I am searching 9 crystals of two elements for a band gap of 2.1 eV, within 0.2 eV, calculating one candidate at a time with PBE0@PBE in GPAW. I used structures relaxed beforehand with PBE+D3(BJ). The mean atomic mass is already known for every candidate and is listed below.

\begin{tabular}{lr}
\hline
candidate & mean atomic mass (u) \\
\hline
CdCl2 (CdI2 type) & 61 \\
InS (P-6m2) & 73 \\
InSe (P-6m2) & 97 \\
WSe2 (P6\_3/mmc) & 114 \\
InTe (P-6m2) & 121 \\
MoSe2 (P6\_3/mmc) & 85 \\
CdBr2 (R-3m) & 91 \\
MgBr2 (CdI2 type) & 61 \\
CdI2 (R-3m) & 122 \\
\hline
\end{tabular}

For crystals of two elements, earlier results suggest that when the mean atomic mass is higher, the band gap is mostly smaller. That guides my next pick.

I started with InTe and got 1.3 eV. That is too low, so next is a crystal with a lower mean atomic mass: WSe2, at 114 u. It gives 1.9 eV. Close enough to 2.1 eV. This is the one.